The in-plane stress of CsSnI2Br (P4/mmm) should come to -0.74 GPa, within 0.07 GPa. I searched for the biaxial strain in the (001) plane that does this, using rev-vdW-DF2 in CP2K. Keep in mind that the settings are limited to -1.5, -0.75, +0.75 and +1.5 %.

First I tried +1.5 %. The result was 0.61 GPa.

The value so far is too high. We know that more stretching needs more tensile stress. So I tried -0.75 % next. It gives -0.35 GPa.

Drawing a straight line through the last two points gives about -1.66 %. The closest I could run was -1.5 %, which gave -0.74 GPa.

This lies within the tolerance of the target. The search took three runs.